## Target band gap within a group of crystals of three elements

This entry searches 9 crystals of three elements for one with a band gap of 1.54 eV, within 0.05 eV. Candidates are calculated one by one with r2SCAN+D4 in the unnamed code.

The formation energy of each candidate is known from earlier calculations. The table lists them.

| candidate | structure | formation energy (eV/atom) |
|---|---|---|
| InCuSe2 | P6_3/mmc | −0.3668 |
| K4Br3Cl | Im-3m | −2.0972 |
| GaIn2P3 | P3m1 | −0.3820 |
| LiBiO3 | R-3 | −1.3398 |
| Sr3SiO | Pnma | −1.5009 |
| Al2In3P5 | I-4m2 | −0.4965 |
| Ga2AsP | R3m | −0.4772 |
| GaIn2N3 | P3m1 | −0.2554 |
| Ga4Se3S | P3m1 | −0.7111 |

For crystals of three elements, earlier results indicate that the band gap is mostly smaller where the formation energy is higher. The search uses this to decide which candidate to try. First candidate: GaIn2N3, with 0.28 eV. That is too low. So the next candidate has a lower formation energy: Al2In3P5, with −0.4965 eV/atom. It gives 1.66 eV. By a straight line through the two latest results, the target lies near a formation energy of −0.4755 eV/atom. Ga2AsP is closest among the rest, at −0.4772 eV/atom, and gives 1.53 eV. That matches 1.54 eV. Search done after three runs.